# Finding the biaxial strain in the (001) plane that gives Al5Sb3As2 (I-4m2) a target maximum zone-centre phonon frequency without LO shift

You vary the biaxial strain in the (001) plane for Al5Sb3As2 (I-4m2) until its maximum zone-centre phonon frequency without LO shift comes to 354.78 cm⁻¹ within 0.40 cm⁻¹. The calculations run in CP2K 2026.2 with PBE+D3(BJ). For this task, you pick your runs from 0, +0.5, +1 and +1.5 % and from nothing else.

The first run, at 0 %, gives 360.59 cm⁻¹. The first value is too high, and the setting behind it already lies at the edge of the range. The remaining candidates all lie on one side, and +1 % comes next. It yields 354.75 cm⁻¹. The value is within the tolerance, and the search ends after two runs. If you interpolate between the runs, you get about +0.995 % for exactly 354.78 cm⁻¹.